# Notes on pressure and the target lattice parameter a of Zr4WSi5 (R-3m)

Goal for Zr4WSi5 (R-3m): find the pressure that gives a lattice parameter a of 3.7705 Å, to within 0.0030 Å. Runs are done in the unnamed plane-wave code at the r2SCAN level. Runs can be done only at 0, 2, 4 and 6 GPa.

Run 1, at 6 GPa, yields 3.7189 Å. So far the value is too low. Known from physics: pressure usually shortens the lattice parameters. Next run uses 4 GPa and gives 3.7353 Å.

Straight-line estimate: -0.3 GPa. The run at 0 GPa, nearest to it, yields 3.7710 Å. This meets the target of 3.7705 Å. Search ends.